Objective: find the pressure at which the minimum optical phonon frequency of AlAu2 (I4/mmm) reaches 55 cm⁻¹, within 1 cm⁻¹. Method: SevenNet-0 calculations in SevenNet. Only the settings 0, 4, 8, 12 and 16 GPa can be run.

At 0 GPa, the first result is 47 cm⁻¹. First run at an extreme setting: value too low. Remaining settings are all on one side. Next run: 8 GPa, result 61 cm⁻¹. A straight line through the last two runs reaches the target at about 4.6 GPa. The nearest available setting is 4 GPa, which gives 55 cm⁻¹. The result meets the target of 55 cm⁻¹ within tolerance. The search ends after three runs.